Task: find the biaxial strain in the (0001) plane at which the in-plane stress of TiTeSe (P-3m1) reaches 2.1 GPa, within 0.2 GPa. Each run calculates the in-plane stress with PBE+D3(BJ) in GPAW. Calculations can be run at -2, -1, +1 and +2 % and at no other settings.

The search starts at -2 % with a result of -1.7 GPa. With the value too low, the search moves toward +1 % because more stretching needs more tensile stress. That run gives 1.0 GPa. Drawing a straight line through the last two runs puts the target at about +2.2 %. The run at +2 %, nearest to it, gives 2.0 GPa. This meets the target 2.1 GPa within the tolerance. The search ends here, after three runs.